At what pressure does the band gap of LaFeBi2O6 (R3) reach 1.894 eV, within 0.006 eV? Calculations with r2SCAN in GPAW are used to answer this. The available runs are limited to the settings 0, 5, 10, 15 and 20 GPa.

A first run at 0 GPa gives 1.995 eV. At the extreme setting used first, the value was too high. This leaves only the settings on one side to be tried. The run at 10 GPa gives 1.904 eV.

Since the last step helped but fell short, the setting is taken further, to 15 GPa, where the result is 1.875 eV. Between the adjacent settings 10 GPa and 15 GPa the result passes through the target of 1.894 eV, but neither value is within the tolerance. The best available is 10 GPa, at 1.904 eV. By linear interpolation the target would be reached at about 11.7 GPa.

The following table gives every run, in the sequence in which it was performed.

```
pressure (GPa)  band gap (eV)
0                       1.995
10                      1.904
15                      1.875
```